The aim is to identify, among 11 crystals that contain sodium, a crystal whose refractive index is 1.38 within 0.04. Candidates are calculated sequentially with r2SCAN, using the unnamed code.

Earlier calculations give the following values of minimum direct gap for the candidates.

```
candidate,minimum direct gap (eV)
NaInS2 (Pna2_1),2.6
NaZr2BiO6 (R3),3.7
NaTaO2 (P6_3/mmc),1.9
BaNa2SiTe4 (I-42m),1.4
K2NaAlF6 (Fm-3m),8.2
KNa2SbS4 (I-42m),2.5
K2Na3Cl5 (I4/mmm),5.6
Na3Y2ScO6 (C2/m),5.0
Na4SeSO8 (F222),4.7
Na2O (antifluorite),2.6
NaMgF3 (Pnma),8.0
```

For crystals that contain sodium, earlier results indicate that the refractive index is mostly lower where the minimum direct gap is larger. This trend is used to select the next candidate.

For the first candidate, Na2O, the refractive index comes out as 1.69. The result is too high. The next candidate therefore has a larger minimum direct gap: Na4SeSO8, at 4.7 eV, which gives 1.51. From the last two results, a linear estimate locates the target at a minimum direct gap of about 6.2 eV. K2Na3Cl5, at 5.6 eV, is the closest candidate left and gives 1.53. The result for K2Na3Cl5 moved away from the target, contrary to the rule of thumb, so the minimum direct gap alone does not determine the outcome. The search continues. With the value too high, the next choice is NaMgF3, whose minimum direct gap of 8.0 eV is larger. The calculation gives 1.38. This lies within the tolerance, which identifies this crystal as the one sought.